There are 10 candidates, all of them sheets that contain tellurium. We want one with an energy above the bulk of 0.60 J/m², accurate to 0.01 J/m². The calculations use CHGNet 0.3.0+D3(BJ), run in the chgnet package.

Earlier calculations provide one number per candidate, the layer spacing. The table shows them.

```
candidate        form  layer spacing (Å)
Sb2Te2Se     3 layers             9.9986
MnBi2Te4     2 layers            13.9515
Sb2Te3       2 layers            10.3456
As2Te3       2 layers             7.2928
W2TeS3       2 layers             6.4594
Sb4Te3Se3    2 layers             9.9399
MnBi2Te2Se2  2 layers            13.6616
WTeSe        2 layers             6.6965
BiSbTe3      3 layers            10.1655
MoTeSe       4 layers             6.5574
```

Among sheets that contain tellurium, a larger layer spacing mostly goes with a lower energy above the bulk. This is known from earlier results. It helps us choose the next candidate.

First we take MoTeSe. Its energy above the bulk is 0.65 J/m². That value is too high. A larger layer spacing should help, so we try As2Te3 (7.2928 Å). The result is 0.60 J/m². The value matches the target within the tolerance. This crystal is the one sought, found after two runs.